# Finding the right share of Ag replaced by Cu for a target mean nearest-neighbour distance of AgBr (zinc blende)

We want to find the share of Ag replaced by Cu at which AgBr (zinc blende) has a mean nearest-neighbour distance of 2.5377 Å, to within 0.0100 Å. The calculations use r2SCAN+D4 in the unnamed plane-wave code. Keep in mind that the runs are limited to 0, 25, 50, 75 and 100 %.

A first run at 50 % comes out at 2.5042 Å. Too low so far. A second run at 25 %, to learn the direction, gives 2.5340 Å. This is within the tolerance, and no further runs are needed.